### Finding the share of La replaced by Y that gives LaScO3 (Pnma) a target density

At what share of La replaced by Y does the density of LaScO3 (Pnma) reach 5.35 g/cm³, to within 0.04 g/cm³? This is answered with a series of PBEsol calculations in VASP. Calculations can be carried out only at 0, 25, 50, 75 and 100 %, so any answer is restricted to these settings.

The search begins with a run at 100 %. The result is 4.99 g/cm³. With the first run at the limit of the range giving too low a value, the remaining settings all lie on one side of it. Of these, 50 % is taken next. The result is 5.44 g/cm³.

With the target bracketed by 50 % and 100 %, the search continues at 75 %. The result is 5.22 g/cm³. The workflow reports no suitable setting. The target, 5.35 g/cm³, falls between the results of the adjacent settings 50 % and 75 %, and neither is within the tolerance. 50 % is the closer, giving 5.44 g/cm³. A linear estimate puts the crossing at about 60 %.

All runs from this workflow are summarised in the following table, in order of execution.

| share replaced (%) | density (g/cm³) |
|---|---|
| 100 | 4.99 |
| 50 | 5.44 |
| 75 | 5.22 |